For Zr2HfSnS8 (I-4) we search for the pressure that gives a lattice parameter a of 6.09 Å within 0.01 Å. Each run is a PBEsol calculation in VASP. Runs are possible only at 0, 1, 2 and 4 GPa.

Starting point: 0 GPa, which gives 6.15 Å. Our last value was too high, and since pressure usually shortens the lattice parameters, we know where to look next. The run at 2 GPa gives 6.12 Å. The linear estimate from the two latest results is about 4.0 GPa. At 4 GPa, the nearest available setting, the result is 6.09 Å. The result lies within the tolerance, and we stop the search at this point.